Target: a shear modulus of 104 GPa, within 4 GPa, for one of 14 crystals with the half-Heusler structure. Calculations are done one at a time with r2SCAN in the unnamed code. Each candidate already has a calculated formation energy. These are:

```
candidate  formation energy (eV/atom)
CuAgPt                          0.222
AlCuRh                         -0.124
VFeBi                           0.341
InCuAg                          0.094
CaMgGe                         -0.584
VCoSi                          -0.543
DyPtBi                         -0.977
TiNiGe                         -0.755
RuWSi                          -0.205
NbRuSi                         -0.383
AlCuAg                          0.128
VRuSi                          -0.305
NbNiSi                         -0.419
TiNiSi                         -0.825
```

Choice of candidate uses a trend from earlier results: among crystals with the half-Heusler structure, those with a higher formation energy mostly have a lower shear modulus.

For TiNiGe, taken first, the shear modulus is 94 GPa. To bring the value up, TiNiSi is chosen (formation energy -0.825 eV/atom, lower). Result: 105 GPa. Close enough to 104 GPa, so this crystal is the answer. Stopped after two runs.